Search among elemental crystals for a target shear modulus

The aim was to find, among 13 elemental crystals, one whose shear modulus is 525 GPa to within 9 GPa. I used revTPSS in VASP 6.6.1 and calculated one candidate at a time. For each candidate, the volume per atom is already known from earlier calculations. I collect these values in the following table.

```
candidate  structure  volume per atom (Å³)
Rh               fcc                  13.7
Sn           diamond                  35.1
La               fcc                  34.6
Ni               fcc                  10.4
Si           diamond                  20.1
Mo               bcc                  15.6
Ti               fcc                  16.9
Ir               fcc                  14.1
C            diamond                   5.6
Au               fcc                  17.0
Y                fcc                  31.7
Cu               fcc                  11.2
Fe               bcc                  10.9
```

I relied on a trend seen in earlier results for elemental crystals: where the volume per atom is larger, the shear modulus mostly falls.

A first run for Au gives 30 GPa.

The result lies below the target, so the next candidate was C, with a smaller volume per atom of 5.6 Å³. Its result is 520 GPa.

This crystal is the one I was looking for.